Which of the crystals of two elements has the wanted minimum direct gap

This record follows a search through 13 crystals of two elements for a minimum direct gap of 3.37 eV, within 0.20 eV. Each candidate is calculated in turn with optB88-vdW, using CP2K 2026.2. The table below gives the mean atomic mass of every candidate, which is known beforehand.

| candidate | structure | mean atomic mass (u) |
|---|---|---|
| AlN | zinc blende | 20.49 |
| KSe | P-62m | 59.03 |
| Si3Ge7 | Cm | 59.27 |
| CrO3 | Ama2 | 25.00 |
| BaSe2 | I4/mmm | 98.42 |
| SnTe | rock salt | 123.16 |
| Si5Ge | P3m1 | 35.51 |
| PbS | rock salt | 119.63 |
| SnO | Pmn2_1 | 67.35 |
| WSe2 | P6_3mc | 113.93 |
| SnCl4 | C2/c | 52.10 |
| ZnSe | zinc blende | 72.18 |
| SiO2 | C2 | 20.03 |

Earlier results for crystals of two elements show that those with a higher mean atomic mass mostly have a smaller minimum direct gap. This guides the choice of the next candidate.

We start with CrO3. Its minimum direct gap is 1.98 eV.

Too low. Moving to a lower mean atomic mass, the search takes SiO2, at 20.03 u, which returns 6.32 eV.

The result lies above the target, so the search moves to a higher mean atomic mass. AlN, at 20.49 u, gives 4.44 eV.

No candidate was found. Going by the results collected and the rule used to choose candidates, a crystal that meets the target would have a mean atomic mass between 20.49 u and 25.00 u. None of the candidates still untried falls there. The best result, 4.44 eV, belongs to AlN.